At which pressure does the volume per atom of HgH4C3I2N (P-1) reach 17.6 Å³, within 0.2 Å³? Calculations with r2SCAN+D3(BJ) in the unnamed code answer this. The choice is limited to 0, 2, 4 and 8 GPa, since these are the only settings at which runs can be made.

The result of the first run, at 4 GPa, is 14.5 Å³.

Here the value is too low, and pressure lowers the volume per atom. This points to 0 GPa as the next setting, which yields 17.7 Å³.

This meets the target of 17.6 Å³ within the tolerance, and no further runs are needed.

By interpolation between the runs, the setting for exactly 17.6 Å³ is about 0.12 GPa.